Candidates from a set of 14 crystals of space group P1 are calculated one at a time with MACE-MPA-0+D3(BJ) in MACE 0.3.16, until one shows a Debye temperature of 494.6 K within 10.0 K.

For every candidate, the mean atomic mass is already known and appears in the following table.

| candidate | mean atomic mass (u) |
|---|---|
| AlGa5In2O12 | 39.86 |
| Ti2SiGeN4O2 | 28.45 |
| Ge2SnS5O | 48.92 |
| Zn2Ag4Si2S5O3 | 51.67 |
| TiSi2GeN4O2 | 26.47 |
| MgZn3Si2Ge2O12 | 30.69 |
| CaAlGa3O7 | 32.35 |
| Be2SiGeAs3P | 46.81 |
| AlIn5WO12 | 51.42 |
| ZrSi3Ge2O12 | 28.48 |
| SiGe2PbN4O2 | 46.86 |
| Ca2Al7GaO14 | 23.45 |
| TiVP4O14 | 22.33 |
| Zn4Sn4SbP7 | 67.18 |

Among crystals of space group P1, a higher mean atomic mass mostly goes with a lower Debye temperature in earlier results. We use this trend to choose the next candidate.

We start with ZrSi3Ge2O12, whose Debye temperature comes out at 360.8 K. Since the result is too low, the next candidate has a lower mean atomic mass. For TiVP4O14 (22.33 u), we obtain 491.0 K. This meets the target: TiVP4O14 gives 491.0 K, and the search takes two runs.